We want an ionisation energy of 5.053 eV for Ga2InAs3 (I-4m2), within 0.010 eV. The setting to change is the thickness of a film with (100) faces. All runs are r2SCAN calculations in the unnamed code. Only a fixed set of settings can be used. These are 4.2, 6.2, 8.3 and 10.4 Å.

At 4.2 Å, the first run gives 5.280 eV. The first run used the setting at one end of the range, and its result was too high. Only settings on one side remain. The next run uses 6.2 Å and gives 5.098 eV. Still not there. We continue in the same direction to 10.4 Å, which gives 5.050 eV. This is close enough to 5.053 eV. The search ends after three runs.